Among 10 crystals that contain sulfur, a crystal with a volume per atom within 0.400 Å³ of 18.620 Å³ is sought. Each candidate is calculated in turn with MACE-MPA-0, using MACE.

The known mean atomic mass of the candidates is as follows.

<table>
<tr><th>candidate</th><th>structure</th><th>mean atomic mass (u)</th></tr>
<tr><td>Pb6SeS5</td><td>C2/m</td><td>123.5</td></tr>
<tr><td>Pb5Te4S</td><td>R3m</td><td>157.8</td></tr>
<tr><td>ReWS6</td><td>P4/m</td><td>70.3</td></tr>
<tr><td>CdCuAgSiS4</td><td>I-4</td><td>55.0</td></tr>
<tr><td>Ta3NbS10</td><td>Pmm2</td><td>68.3</td></tr>
<tr><td>CaCu2GeSe2S2</td><td>C2</td><td>57.7</td></tr>
<tr><td>Mg3Cd2Hg5TeSeS8</td><td>Pm</td><td>88.2</td></tr>
<tr><td>MgCdS2</td><td>R3m</td><td>50.2</td></tr>
<tr><td>SrCoSO</td><td>Cmcm</td><td>48.7</td></tr>
<tr><td>TiPbS3</td><td>P4mm</td><td>70.2</td></tr>
</table>

Among crystals that contain sulfur, a higher mean atomic mass has mostly gone with a larger volume per atom in earlier results, and the search uses this as a guide.

A first calculation for Pb5Te4S gives 44.190 Å³. The value is too high, so we turn to SrCoSO, whose mean atomic mass is lower at 48.7 u. Its result is 17.731 Å³. Joining the last two results by a straight line gives about 52.4 u as the mean atomic mass for the target. MgCdS2, with 50.2 u, is nearest among those left and gives 24.698 Å³. The search produced no match. Its rule and the results obtained narrow the required mean atomic mass to between 48.7 u and 50.2 u, and no candidate still untested lies in that range. Of the crystals computed, SrCoSO gave the closest value, 17.731 Å³.